Searching crystals of two elements for a wanted heat capacity at 300 K

Among 12 crystals of two elements, we looked for one with a heat capacity at 300 K of 23.7 J/(K·mol of atoms), within 0.4 J/(K·mol of atoms). The heat capacity at 300 K was calculated with LDA in VASP, candidate by candidate. The mean atomic mass did not need calculating. It was known for all candidates, as follows.

| candidate | structure | mean atomic mass (u) |
|---|---|---|
| BP | wurtzite | 21 |
| CaLa | P4/mmm | 89 |
| ZnSe | wurtzite | 72 |
| CdS | zinc blende | 72 |
| MgHg | CsCl type | 112 |
| TiN | rock salt | 31 |
| Na2S | antifluorite | 26 |
| KW3 | Fm-3m | 148 |
| HfB2 | P6/mmm | 67 |
| HfAl3 | Cu3Au type | 65 |
| YTl | CsCl type | 147 |
| GaP | zinc blende | 50 |

Earlier results for crystals of two elements showed a pattern. Those with a higher mean atomic mass mostly had a higher heat capacity at 300 K. This guided the choice. A first calculation on YTl gave a heat capacity at 300 K of 25.6 J/(K·mol of atoms). Too high. The next candidate needed a lower mean atomic mass. MgHg had 112 u and gave 25.4 J/(K·mol of atoms). The result was above the target. We chose CaLa, whose mean atomic mass was lower at 89 u. It gave 25.6 J/(K·mol of atoms). Against the rule of thumb, CaLa took us further from the target. Clearly mean atomic mass was not the only factor. The search continued. Since the value exceeds the target, we move to a lower mean atomic mass and take HfB2, whose mean atomic mass is 67 u. The result is 15.9 J/(K·mol of atoms). The result was below the target. We chose ZnSe, whose mean atomic mass was higher at 72 u. It gave 23.7 J/(K·mol of atoms). This was the crystal we were looking for. The search stopped.